**Finding the biaxial strain in the (001) plane that gives K4Li2AsP (Amm2) the wanted band gap**

I am looking for the biaxial strain in the (001) plane at which the band gap of K4Li2AsP (Amm2) comes to 0.791 eV (within 0.010 eV), using PBE in Quantum ESPRESSO. For this question I am limited to the settings -3, -1.5, 0, +1.5 and +3 %, and I cannot place runs between them.

My first calculation was at -3 %. The result is 0.884 eV.

Since the first value, taken at one end of the available settings, was too high, the remaining candidates all lie on a single side. Next comes -1.5 %, and it gives 0.834 eV.

The linear estimate from the last two runs is about -0.2 %. At 0 %, the nearest setting I can use, the result is 0.787 eV.

This is within the tolerance, so I stopped the search after three runs.